# Crystals of space group I4/mmm: selection by Drude plasma energy

Search among 8 crystals of space group I4/mmm for a Drude plasma energy of 4.34 eV (tolerance 0.20 eV). Each candidate run separately, r2SCAN+D3(BJ) in the unnamed code. Candidates with their Fermi velocity, as calculated before:

| candidate | mean Fermi velocity (×10⁵ m/s) |
|---|---|
| Cu2AgPt | 9.505 |
| V2Al | 3.002 |
| Cu2AgAu | 11.756 |
| V2Ga | 2.901 |
| V2In | 3.842 |
| AgAu3 | 12.936 |
| V2Sn | 3.414 |
| AgPd3 | 2.575 |

The choice of candidates relies on earlier results for crystals of space group I4/mmm, in which a higher Fermi velocity has mostly come with a higher Drude plasma energy.

1. Cu2AgPt first. Result 6.66 eV.
2. Above target. The next candidate, V2In, has a lower Fermi velocity of 3.842 ×10⁵ m/s and returns 4.24 eV.

That meets the target of 4.34 eV, so this crystal is the one looked for. Stopped after two runs.